The aim here is to find the strain along [001] under uniaxial stress at which ZrHfTe2Se2 (P2/m) has a volume per atom of 28.851 Å³, give or take 0.040 Å³. Each run uses rVV10 in the unnamed code. For this, the options are -2.4, -1.2, 0, +1.2 and +2.4 %, with nothing outside that list.

Run one is at -1.2 % and comes out at 28.681 Å³. The current value is too low. It is known that stretching a crystal usually gives it more volume, so +1.2 % is the sensible next setting. It gives 29.088 Å³. Using a straight line through the two latest runs, the estimate is about -0.2 %. The nearest setting available is 0 %. Result: 28.857 Å³. Close enough to 28.851 Å³, so no further runs are needed.